Strain normal to the plane of Co2SiO4 (spinel) as a function of biaxial strain in the (001) plane

A target strain normal to the plane of 2.69 %, with a tolerance of 0.30 %, is set for Co2SiO4 (spinel). The required biaxial strain in the (001) plane is located by calculations with rigid-ion Morse in LAMMPS. No settings other than -3, -1.5, +1.5 and +3 % can be used for runs.

A value of -2.43 % results from the initial run at +3 %. Because a crystal that is stretched in a plane usually gets thinner across it, and the value so far is too low, the search was moved to -1.5 %. A value of 1.39 % was found. A straight-line estimate through the last two points gives about -3.0 %. The nearest available setting is -3 %, and it yields 2.89 %. This is within the tolerance, and the search ends after three runs.